A target minimum direct gap among crystals of space group P3m1 that contain oxygen

The aim is to find, among 8 crystals of space group P3m1 that contain oxygen, one with a minimum direct gap of 4.19 eV, within 0.10 eV. Candidates are calculated one by one with RPBE in GPAW 26.7.0. Structures had been relaxed with PBEsol before these calculations. Known mean atomic mass of the candidates:

```
candidate  mean atomic mass (u)
ZrHfTiO6                     46
TiSi3O8                      22
Mg2ZnCdO4                    36
HfSi2GeO8                    36
Mg4SiGeO8                    23
MgZnO2                       30
MgCd2O3                      50
SiGeSn4O8                    50
```

Earlier results for crystals of space group P3m1 that contain oxygen suggest that a higher mean atomic mass usually comes with a smaller minimum direct gap. The search uses this.

ZrHfTiO6 comes first. Its minimum direct gap is 2.12 eV.

That is too low, so the next candidate has a lower mean atomic mass: MgZnO2, at 30 u. It gives 1.91 eV.

MgZnO2 breaks the rule of thumb by moving away from the target. The mean atomic mass is not the only factor. The search continues from here. Since the value is too low, TiSi3O8 is tried next for its lower mean atomic mass of 22 u. It gives 4.44 eV.

The last two results, joined by a straight line, reach the target at a mean atomic mass of about 23 u. Of those left, Mg4SiGeO8 (23 u) is closest. It gives 4.18 eV.

This is the crystal that was looked for, so the search ends.